This example searches 13 crystals of space group I-4 for a volume per atom of 27.6 Å³, within 0.8 Å³. Using UPET 0.3.1 with PET-OMAD-S, we calculate the candidates one by one.

We start from the mean atomic mass, which is known for all candidates. It is listed here:

<table>
<tr><th>candidate</th><th>mean atomic mass (u)</th></tr>
<tr><td>Ag2AsPN4</td><td>47</td></tr>
<tr><td>GaCu2BSe4</td><td>65</td></tr>
<tr><td>Zr2SiGeO8</td><td>34</td></tr>
<tr><td>GaIn2BAs4</td><td>76</td></tr>
<tr><td>AgAuHgSiTe4</td><td>130</td></tr>
<tr><td>BPSe4</td><td>60</td></tr>
<tr><td>AgAuHgSiS4</td><td>83</td></tr>
<tr><td>GeSnSe4</td><td>85</td></tr>
<tr><td>GaCu2BS4</td><td>42</td></tr>
<tr><td>GaCu2BTe4</td><td>90</td></tr>
<tr><td>Li2SnPbTe4</td><td>106</td></tr>
<tr><td>Al2HgS4</td><td>55</td></tr>
<tr><td>MoSnSe4</td><td>88</td></tr>
</table>

The choice is guided by earlier results for crystals of space group I-4. In these, a higher mean atomic mass mostly comes with a larger volume per atom.

Our first choice is MoSnSe4, and its volume per atom turns out to be 29.9 Å³.

This is too high, so a crystal with a lower mean atomic mass comes next: GaIn2BAs4, with 76 u. It gives 22.4 Å³.

As the value falls short of the target, a crystal with a higher mean atomic mass is chosen next. This is GeSnSe4, at 85 u, and the result is 28.1 Å³.

That is close enough to 27.6 Å³, and the search ends with this crystal.